Among 12 films that contain tin, we seek one whose maximum atomic spin moment is 3.76 μB, to within 0.10 μB. Runs in VASP with PBEsol give the maximum atomic spin moment candidate by candidate. The table lists the density of states near the Fermi level of every candidate, taken from earlier calculations.

| candidate | crystal structure | film | DOS within 0.2 eV of the Fermi level (states/eV per atom) |
|---|---|---|---|
| Mn3Sn2Te5(110) | – | 10 Å, Sn at the surface | 0.6 |
| CrSn2(0001) | P6_422 | 9.9 Å | 0.8 |
| Mn3Ni3Sn2(0001) | – | 8 Å, Ni at the surface | 0.8 |
| Ti6Zn2HgSn3(110) | – | 7 Å, Zn at the surface | 1.0 |
| Ti3Sn(110) | Fm-3m | 4.6 Å | 1.4 |
| MnCoSn2(110) | Heusler | 6.7 Å | 0.7 |
| CoPdSn2(10-10) | P-3m1 | 3.4 Å | 1.2 |
| Ti3Mn3Sn2(0001) | – | 8 Å, Ti at the surface | 0.9 |
| Ti3Mn3Rh3Ge2Sn(110) | – | 13 Å, Sn at the surface | 0.6 |
| CrMoSn4(0001) | – | 10 Å, Mo at the surface | 0.8 |
| FeSn(10-10) | P6/mmm | 7.5 Å | 0.9 |
| ZrCo2Sn(110) | Heusler | 8.8 Å | 0.7 |

Earlier results for films that contain tin show a trend: as the density of states near the Fermi level grows, the maximum atomic spin moment mostly falls. This trend steers the choice of the next candidate.

The first calculation treats FeSn(10-10) and yields 2.26 μB. The value is too low. Next comes Mn3Sn2Te5(110), with a lower density of states near the Fermi level of 0.6 states/eV per atom, and it gives 3.75 μB. That is within the tolerance, so this crystal is the one sought. The search stops here.